Our target is a minimum direct gap of 2.3 eV, within 0.2 eV, among 13 crystals that contain nitrogen. The minimum direct gap is calculated one crystal at a time with G0W0@PBE in VASP 6.6.1. The geometries come from an earlier relaxation with PBEsol. The table below gives the mean atomic mass of each candidate, which is known beforehand.

```
candidate      structure  mean atomic mass (u)
Al3Ga2InN6            Cm                    35
ScBN2              P-4m2                    21
MgSnN2              R-3m                    43
SrZnNF            P4/nmm                    47
Mg3NF3             Pm-3m                    21
Sc2AlInN4           Pmmm                    36
Al2GaN3            I-4m2                    28
GaInN2                Cm                    53
AlN            rock salt                    20
YAlGaN3               Cm                    38
YSc2InN4          I4/mmm                    44
ScGaN2             P-4m2                    36
SnNF        half-Heusler                    51
```

We can use a trend from earlier results. For crystals that contain nitrogen, the minimum direct gap is mostly smaller where the mean atomic mass is higher. We begin with Al2GaN3, which gives 4.7 eV. Above the target, so we choose MgSnN2, whose mean atomic mass of 43 u is higher, and obtain 3.1 eV. The last two results, joined by a straight line, suggest a mean atomic mass of about 50 u. Nearest among the rest is SnNF with 51 u, and it comes out at 0.8 eV. Drawing a straight line through the two latest results, we expect the target near a mean atomic mass of 46 u. We take SrZnNF (47 u) and get 2.3 eV. This is the crystal we were looking for, found after four runs.